Using CP2K 2026.2 with PBE, we calculate the density of states near the Fermi level of one candidate at a time until one of the 8 crystals of space group R-3 comes within 0.02 states/eV per atom of 0.38 states/eV per atom. For each candidate, the volume per atom is known from previous calculations. We list these values first.

| candidate | volume per atom (Å³) |
|---|---|
| TiFeO3 | 10.508 |
| ZnBiF6 | 17.128 |
| Ge | 21.804 |
| LiPtF6 | 13.327 |
| Sb | 32.130 |
| La2PtSnO6 | 14.387 |
| Y2PtSnO6 | 14.376 |
| Li2TaNbSe6 | 22.153 |

We can use what is known about crystals of space group R-3. In earlier results, those with a larger volume per atom mostly had a lower density of states near the Fermi level, and we choose the next candidate accordingly.

The search starts at LiPtF6, and the density of states near the Fermi level we obtain is 1.01 states/eV per atom.

That is too high, so we turn to a crystal with a larger volume per atom: Sb, with 32.130 Å³. It gives 0.37 states/eV per atom.

This crystal is the one we were looking for, since its result lies within the tolerance of the target.